### Finding the biaxial strain in the (0001) plane that gives PdPtSi (P-62m) a chosen maximum zone-centre phonon frequency without LO shift

Which biaxial strain in the (0001) plane gives PdPtSi (P-62m) a maximum zone-centre phonon frequency without LO shift of 366.9 cm⁻¹? A deviation of up to 1.0 cm⁻¹ is accepted. The maximum zone-centre phonon frequency without LO shift is calculated with SevenNet-l3i5 in SevenNet. Only -1.5, -1, -0.5 and 0 % are open to calculation.

The first run, at 0 %, gives 351.8 cm⁻¹. The result is too low, and the first run sat at the edge of the range. So only one direction is left. Running -1 % gives 363.3 cm⁻¹. Assuming a straight line through the last two runs, the target falls at about -1.31 %. The nearest setting, -1.5 %, gives 369.4 cm⁻¹. No available setting works. The results for -1.5 % and -1 % straddle the target of 366.9 cm⁻¹, yet neither is within the tolerance. We report -1.5 %, which gives 369.4 cm⁻¹. A linear estimate places the target at about -1.30 %.